At which strain along [0001] under uniaxial stress does AlCu2Ag2 (R3m) reach a volume per atom of 14.807 Å³, within 0.010 Å³? We answer this with PET-MAD-S 1.6 calculations in UPET. Any run has to use one of 0, +1.2, +2.4 and +3.6 %.

A first run at 0 % returns 14.728 Å³. So far the result is too low. Given that stretching a crystal usually gives it more volume, +1.2 % is the natural next step, and it gives 14.810 Å³. The target of 14.807 Å³ is thus met within the tolerance after two runs. Exactly 14.807 Å³ should lie near +1.16 %, by interpolation between the runs.